The aim was an effective electron mass of 1.10 mₑ for ZrTiPtS6 (single layer), to within 0.01 mₑ, by adjusting the biaxial strain in its plane. The calculations used r2SCAN in GPAW. It should be said that the calculations are restricted to 0, +0.75, +1.5 and +3 %.

At +1.5 %, the calculation gives 1.06 mₑ. This falls short of the target. To find out which direction raises it, a second run at +0.75 % was made, giving 1.10 mₑ. This agrees with 1.10 mₑ within the tolerance, so no further runs are needed.